I looked for the thickness of a film with (001) faces at which ZrSi (Cmcm) has a mean nearest-neighbour distance of 2.5847 Å, within 0.0008 Å. The runs used PBE in CP2K. Keep in mind that the settings are limited to 5.7, 9.4, 13.2 and 17 Å.

At 13.2 Å, the result was 2.5831 Å. That was below the target, and one run can't show the direction. A second run at 9.4 Å gave 2.5751 Å. That went the wrong way. So I tried 17 Å, on the other side. It gave 2.5850 Å. This lies within the tolerance of the target. The search took three runs.